A refractive index at 589 nm of 1.7, within 0.1, is the target. The 8 candidates are crystals that contain antimony, and each is calculated individually with r2SCAN in VASP. The candidates are listed below together with their band gap. Each value is taken from earlier calculations.

| candidate | structure | band gap (eV) |
|---|---|---|
| Lu3ScSb4 | Pm-3m | 0.0 |
| GaInSbAs | Pmm2 | 0.0 |
| ZnIn2SnSb4 | Pmm2 | 0.0 |
| TlSbF8 | Amm2 | 1.9 |
| BaHfSb2O8 | P-3m1 | 3.1 |
| CaMg2SbN | P4/mmm | 0.5 |
| AlGaSbAs | Pmm2 | 0.4 |
| GaBSbAs | Pmm2 | 0.0 |

Earlier results for crystals that contain antimony point to a relation between band gap and refractive index at 589 nm. A larger band gap mostly comes with a lower refractive index at 589 nm. The search is guided by this relation.

The first candidate, Lu3ScSb4, gives 3.7. The result is above the target. The next candidate, TlSbF8, has a larger band gap of 1.9 eV and gives 1.7. This crystal is therefore the one that was sought.